Among 11 films that contain silicon, one with a work function of 4.252 eV within 0.030 eV is sought. Candidates are calculated one after the other with RPBE using SIESTA. Values of the mean nearest-neighbour distance, obtained in earlier calculations, are available for all candidates and are given below.

```
candidate	crystal structure	film	mean nearest-neighbour distance (Å)
Ni2Pd2Si3Ge(010)	–	11 Å, Ge at the surface	2.3902
CoNi3Si4(100)	–	8 Å, Si at the surface	2.3111
NiPdSi2(010)	–	11 Å, Si at the surface	2.3629
WMoSi4(100)	C2/m	7.8 Å	2.5723
TiNiSi2(001)	Pmmn	14.5 Å	2.4012
Li5Ga6Ru5Si4(110)	–	11 Å, Si at the surface	2.5543
NiSi(001)	Pmmn	14.0 Å	2.3794
AlCoNi3Si3(100)	–	8 Å, Al at the surface	2.3148
CoNi3Si3Sn(100)	–	8 Å, Sn at the surface	2.3198
Ni2Pd2Si3Sn(010)	–	11 Å, Sn at the surface	2.4120
CoNi3Si3Ge(100)	–	8 Å, Ge at the surface	2.3103
```

The choice of candidates draws on earlier results for films that contain silicon, which indicate that a larger mean nearest-neighbour distance mostly goes together with a smaller work function.

The search begins with TiNiSi2(001), for which the calculation gives 3.227 eV.

Since the result falls short of the target, the next candidate is chosen with a smaller mean nearest-neighbour distance. This is CoNi3Si3Ge(100), with a mean nearest-neighbour distance of 2.3103 Å, and its calculation yields 4.637 eV.

A straight line through the last two results places the target at a mean nearest-neighbour distance of about 2.3351 Å. Of the remaining candidates, CoNi3Si3Sn(100) comes nearest, with 2.3198 Å, and it gives 4.265 eV.

The result matches the target of 4.252 eV within the tolerance, so this crystal is identified as the one sought.